Pressure as a route to a target width of the top valence band in CaO (rock salt)

To find the pressure that brings the width of the top valence band of CaO (rock salt) to 1.30 eV within 0.02 eV, runs with PBE in the unnamed plane-wave code are made at several settings. Runs could be performed at -2, -1, 0, 0.9, 2.1, 4.5, 9, 15, 22.5 and 30 GPa and at no other settings.

A first calculation at 0 GPa gives 1.16 eV. Too low as it stands, the result leaves the direction open, so the next run is placed at -2 GPa. It gives 1.13 eV. By a linear estimate from the last two runs, the target lies at about 9.33 GPa. At 9 GPa, the nearest setting available, the value is 1.31 eV. Since this is within the tolerance of the target value, the search was complete after three runs.